Looking for the right mean nearest-neighbour distance among crystals that contain sulfur

Which of these 12 crystals that contain sulfur has a mean nearest-neighbour distance of 2.59 Å, within 0.03 Å? We find out by calculating mean nearest-neighbour distance for one candidate after another with PET-OMat-S in UPET.

What we do know up front is the mean atomic mass of every candidate:

```
candidate	mean atomic mass (u)
Cd2SeS (Pmn2_1)	84.0
Pb4Te2SeS (C2)	149.4
InTlCu2Se2S2 (C2)	83.5
GaCuTeS (Aem2)	73.2
Pb5Se3S2 (R-3m)	133.7
Co3Sn2S2 (R-3m)	68.3
Be3Cd2TeS4 (R3m)	50.8
NaLi2CuS2 (P-6m2)	27.4
Hg6Te2SeS3 (P3m1)	136.2
Cd2HgSe2S (P3m1)	102.6
PbS (zinc blende)	119.6
Cd2Pb2TeSeS2 (Amm2)	113.7
```

In crystals that contain sulfur, the trend from earlier results is that the mean nearest-neighbour distance is mostly larger where the mean atomic mass is higher. We'll let that guide the choice.

1. First up is PbS: 2.87 Å.
2. Since the result is above the target, we pick Cd2SeS with its lower mean atomic mass of 84.0 u. That gives 2.60 Å.

We can stop here. Cd2SeS has 2.60 Å, which meets the target of 2.59 Å, after two runs.